The question is simple to state: what pressure gives Sn2TeSe (R-3m) a lattice parameter a of 4.32 Å, to within 0.01 Å? Calculations with PBE in GPAW provide the answer. I can only run the calculation at the following settings: 0, 1.5, 3 and 6 GPa.

I begin at 1.5 GPa, which gives 4.36 Å. My result is too high at this point. Since pressure usually shortens the lattice parameters, the next setting should be 6 GPa. It gives 4.25 Å. The linear estimate from the last two runs puts the target at about 3.1 GPa. The nearest setting I can use is 3 GPa, and there I get 4.32 Å. That meets the tolerance, and the search is complete.